Calculations with PET-OMAD-S in UPET 0.3.1 are used, one candidate at a time, to find which of 12 silver-doped crystals reaches a change in volume per atom of 1.174 %, allowing 0.100 %.

The following table gives, for each candidate, the distance to the site's neighbours obtained in earlier calculations.

| candidate | crystal structure | defect | mean distance to neighbours (Å) |
|---|---|---|---|
| ZnS | R3m | Ag-doped, cell of 30 atoms | 2.451 |
| Pd | fcc | Ag-doped, cell of 27 atoms | 2.748 |
| Ni2Ir3RuSi3 | P3m1 | Ag-doped, cell of 36 atoms | 2.653 |
| MgHgS2 | Cm | Ag-doped, cell of 32 atoms | 2.486 |
| HgCdTe2 | Cm | Ag-doped, cell of 36 atoms | 2.742 |
| SrHg | CsCl type | Ag-doped, cell of 32 atoms | 3.376 |
| ZnCd2Te3 | Imm2 | Ag-doped, cell of 30 atoms | 2.740 |
| SnPbSe2 | R-3m | Ag-doped, cell of 28 atoms | 2.905 |
| SnPbTeS | R3m | Ag-doped, cell of 28 atoms | 2.920 |
| SnPb2S3 | P2_1/m | Ag-doped, cell of 24 atoms | 2.828 |
| Zn2TeSe | P3m1 | Ag-doped, cell of 36 atoms | 2.636 |
| CaCuO2 | P4/mmm | Ag-doped, cell of 32 atoms | 2.596 |

Earlier results for silver-doped crystals point to a tendency for the change in volume per atom to be smaller when the distance to the site's neighbours is larger, and the search makes use of this.

The crystal Ag-doped SnPbTeS comes first, and its change in volume per atom turns out to be -2.071 %. As the result is too low, the search moves to a smaller distance to the site's neighbours and takes Ag-doped MgHgS2 (2.486 Å), which comes out at 0.013 %. That is too low, so a crystal with a smaller distance to the site's neighbours is chosen next: Ag-doped ZnS, whose distance to the site's neighbours is 2.451 Å. It gives 1.157 %. With this the result falls inside the tolerance, which identifies the crystal that was looked for.